## Biaxial strain in the (11-20) plane as a handle on the minimum direct gap of Y2Sc2InN5 (R3m)

I looked for the biaxial strain in the (11-20) plane that brings the minimum direct gap of Y2Sc2InN5 (R3m) to 1.18 eV, within 0.01 eV, using PBE in Quantum ESPRESSO 7.5. Only -4.5, -3, -1.5 and 0 % are available as settings for the runs, so intermediate values can't be checked directly.

The first setting tried is 0 %, which gives 1.25 eV. That first value was too high, and because it came from the setting at the edge of the range, there's just one direction left to try. −1.5 % came next and gave 1.22 eV. Going by a straight line through the previous two points, the target should be near −3.5 %. At −3 %, the nearest setting on offer, the result is 1.19 eV. That sits within the tolerance of the target, so no further runs are needed. Total: three runs.

Here are all the runs described above, in the order I ran them:

| strain (%) | minimum direct gap (eV) |
|---|---|
| 0 | 1.25 |
| −1.5 | 1.22 |
| −3 | 1.19 |